# Exercise: searching crystals of space group P-6m2 that contain nitrogen for a wanted density

Which crystal has a density of 10.397 g/cm³, within 0.500 g/cm³? There are 13 crystals of space group P-6m2 that contain nitrogen to choose from. We calculate the density for one at a time, with PBEsol in VASP. The mean atomic mass is known in advance for each crystal. Here are the values.

| candidate | mean atomic mass (u) |
|---|---|
| Ta2WCN2 | 98 |
| Sc2CoSiN4 | 29 |
| TaNb4N5 | 62 |
| HfTa5N6 | 97 |
| HfV5N6 | 43 |
| Nb4VC2N3 | 49 |
| CaTiN2 | 29 |
| HfTi3N4 | 47 |
| TaNbN2 | 75 |
| Na6BiN | 45 |
| Zr3W2N5 | 71 |
| Cd3N | 88 |
| KNbNCl | 45 |

Earlier results for crystals of space group P-6m2 that contain nitrogen show that those with a higher mean atomic mass mostly have a higher density. We use this to choose the next candidate.

For TaNbN2, the first candidate, we get 11.996 g/cm³. The value exceeds the target. Next is Zr3W2N5, with a lower mean atomic mass, namely 71 u. The calculation gives 10.585 g/cm³. This crystal meets the target of 10.397 g/cm³. We stop after two runs.